Goal: the biaxial strain in the (0001) plane that brings the mean nearest-neighbour distance of In5BP2N4 (P3m1) to 2.0646 Å, within 0.0010 Å. Each run is a calculation with PBEsol in VASP 6.6.1. Runs are possible only at the following settings: -2, -1, 0, +1 and +2 %.

Starting at 0 %, the calculation gives 2.0753 Å.

The value so far is too high. Since stretching a crystal usually moves its atoms apart, the next run moves to −1 %, which gives 2.0690 Å.

Linearly, the last two runs point to about −1.7 %. The run at −2 %, as close as the settings allow, gives 2.0621 Å.

The search ends without a match. The target of 2.0646 Å lies between the results of −2 % and −1 %, which are neighbours among the available settings, yet both fall outside the tolerance. −2 % comes closest, at 2.0621 Å. Interpolating linearly between the two gives about −1.6 % for the target.